Calculations with PBEsol+SOC in Quantum ESPRESSO 7.5 are used to find the pressure at which the volume per atom of Sb (bcc) equals 25.586 Å³ to within 0.060 Å³. Within this work, runs are possible at 0, 1, 2 and 4 GPa and at no other settings.

A first run is made at 0 GPa and gives 25.972 Å³. It is known that pressure lowers the volume per atom. With the present value too high, the next run therefore uses 2 GPa, which yields 25.295 Å³. Linear estimation from the last two runs gives about 1.1 GPa. Of the available settings, 1 GPa lies nearest, and it yields 25.621 Å³. With this value inside the tolerance, the search is complete after three runs.